With PET-OMat-S in UPET, the lattice parameter a of 10 crystals with the half-Heusler structure is calculated in turn to find one within 0.09 Å of 5.67 Å.

Each candidate comes with a known mean atomic mass, listed below.

\begin{tabular}{lr}
\hline
candidate & mean atomic mass (u) \\
\hline
MgAuSb & 114 \\
BaSrSn & 115 \\
BaSrSi & 84 \\
InAuBi & 174 \\
AlGaAu & 98 \\
VNiSi & 46 \\
TiCoP & 46 \\
TmNiSb & 116 \\
VRuSi & 60 \\
CePtBi & 181 \\
\hline
\end{tabular}

The choice is guided by earlier results for crystals with the half-Heusler structure: where the mean atomic mass is higher, the lattice parameter a is mostly larger as well. For TmNiSb, the first candidate, the lattice parameter a is 6.29 Å. This is more than the target, which points toward a lower mean atomic mass. BaSrSi, with 84 u, gives 7.84 Å. Against the rule of thumb, BaSrSi moved the result away from the target. The mean atomic mass alone does not decide, and the search continues. As the result is too high, VNiSi is taken next, its mean atomic mass of 46 u being lower. The calculation gives 5.47 Å. The value is too low, so VRuSi is tried next for its higher mean atomic mass of 60 u. It gives 5.71 Å. That meets the target of 5.67 Å, and the search stops after four runs.